The question is which of 13 crystals of four elements has an elastic constant C11 of 200.46 GPa, within 10.00 GPa. I calculated the elastic constant C11 for one candidate at a time, with MACE-MPA-0+D3(BJ) in MACE.

I looked up the volume per atom for each candidate in earlier calculations. The table below lists them.

```
candidate	volume per atom (Å³)
LaNbSi2O8 (I-4m2)	12.0
AlGaIn3N5 (R3m)	13.7
Zr2GeSnO8 (I-42m)	11.1
Ga2In2Bi3As (R3m)	32.3
SiGeSn2O8 (I-4)	10.2
YScInN3 (P3m1)	12.8
Cd2GeSnO6 (R3)	11.5
LuNbSi2O8 (I-4m2)	11.0
LaTaSi2O8 (I-4m2)	11.9
BaHfAs2O8 (P-3m1)	16.5
Bi2Sb2Te5Se (R3m)	31.8
NbAu3Te3Se (R3m)	27.4
MgZn4Cd3O8 (P3m1)	13.7
```

For crystals of four elements, earlier results link the two properties in opposite directions. Those with a larger volume per atom mostly have a lower elastic constant C11. I picked candidates on that basis. I started with LaTaSi2O8, which gives 343.29 GPa. That is too high. So the next candidate has a larger volume per atom: BaHfAs2O8, at 16.5 Å³. It gives 144.13 GPa. The value is too low. Next came YScInN3, with a smaller volume per atom of 12.8 Å³. That gives 351.00 GPa. The result is above the target. I moved to a crystal with a larger volume per atom, AlGaIn3N5 with 13.7 Å³. It comes out at 206.39 GPa. This is the one. The search among the crystals stops here.